Search among crystals of space group R3m for a set mean nearest-neighbour distance

The aim is to find, among 13 crystals of space group R3m, one with a mean nearest-neighbour distance of 1.7582 Å to within 0.0400 Å. Each candidate is calculated in turn with SevenNet-l3i5+D3(BJ) in SevenNet. We start from the mean atomic mass of each candidate, already available and shown below.

| candidate | mean atomic mass (u) |
|---|---|
| CuHClF | 29.8 |
| As2Te2S | 87.4 |
| Ga2CS | 45.9 |
| Al2SbP | 51.7 |
| ZnCdO2 | 52.4 |
| NaYI2F2 | 67.3 |
| ZnHgSeS | 94.3 |
| Cd2AsBr | 94.9 |
| GaBPN | 31.4 |
| Cd2AsI | 106.7 |
| InGaZnO4 | 44.8 |
| ScAlO3 | 24.0 |
| Cd2AsCl | 83.8 |

The choice is guided by earlier results for crystals of space group R3m: where the mean atomic mass is higher, the mean nearest-neighbour distance is mostly larger as well.

Starting with Cd2AsBr, we obtain 2.6298 Å. Too high. The next choice is GaBPN, whose mean atomic mass of 31.4 u is lower, and its result is 1.7526 Å. That meets the target of 1.7582 Å within the tolerance. The search ends here, after two runs.